## Finding a crystal with the wanted Fermi velocity among elemental crystals

Which of 12 elemental crystals has a Fermi velocity of 5.511 ×10⁵ m/s, within 0.500 ×10⁵ m/s? We calculate the Fermi velocity one candidate at a time with PBEsol in the unnamed plane-wave code. Below is the mean nearest-neighbour distance of each candidate, as found in earlier calculations.

```
candidate      mean nearest-neighbour distance (Å)
Ir (P4_2/mnm)                                 2.64
Al (fcc)                                      2.84
Pd (fcc)                                      2.74
Pt (hcp)                                      2.72
Fe (bcc)                                      2.41
Nb (Fddd)                                     2.73
Ag (fcc)                                      2.87
Sn (bcc)                                      3.23
Co (fcc)                                      2.45
Sn (hcp)                                      3.31
In (I4/mmm)                                   3.19
Pt (R-3m)                                     2.74
```

In earlier results for elemental crystals, the ones whose mean nearest-neighbour distance is larger mostly have a Fermi velocity that is higher, so the mean nearest-neighbour distance is a useful guide here.

The first candidate is Fe, and its Fermi velocity comes out as 4.208 ×10⁵ m/s. That is too low, so a crystal with a larger mean nearest-neighbour distance is next: Co, whose mean nearest-neighbour distance is 2.45 Å. It gives 3.765 ×10⁵ m/s. The step to Co went against expectations and away from the target. The mean nearest-neighbour distance alone does not decide the outcome, and we continue from here. With the result too low, a larger mean nearest-neighbour distance was called for, and Pt (hcp) (2.72 Å) came next, giving 3.822 ×10⁵ m/s. Too low a value calls for a larger mean nearest-neighbour distance. The candidate Al, with 2.84 Å, is calculated next and gives 14.910 ×10⁵ m/s. The value lies above the target, and Nb, whose mean nearest-neighbour distance of 2.73 Å is smaller, is tried next. The result is 5.765 ×10⁵ m/s. This is the crystal we were looking for, so the search stops here.